Lattice parameter c target across crystals with the rutile structure

Goal: among 15 crystals with the rutile structure, find one with a lattice parameter c of 3.4046 Å, within 0.0400 Å. Lattice parameter c is calculated one candidate at a time with r2SCAN in GPAW. Available beforehand: mean atomic mass for every candidate.

```
candidate  mean atomic mass (u)
ZnF2                       34.5
RuSe2                      86.3
OsS2                       84.8
GeO2                       34.9
CrBr2                      70.6
OsO2                       74.1
BeH2                        3.7
HfO2                       70.2
RuO2                       44.4
Mo2N                       68.6
IrO2                       74.7
OsSe2                     116.1
FeF2                       31.3
GeS2                       45.6
CaGe2                      61.8
```

Guide for the selection: in earlier results for crystals with the rutile structure, mean atomic masses and lattice parameters c mostly rise together.

Starting with GeS2, the lattice parameter c comes out as 3.4479 Å. The result is above target, so GeO2, with a lower mean atomic mass of 34.9 u, is next. It gives 2.8738 Å. The last two points, joined by a straight line, reach the target at mean atomic mass ≈ 44.8 u. Next RuO2 (44.4 u): 3.1029 Å. Search closed without a match. From the results so far and the selection rule, the wanted crystal should have a mean atomic mass between 44.4 u and 45.6 u, but none of the untried candidates falls in that range. Closest result: 3.4479 Å for GeS2.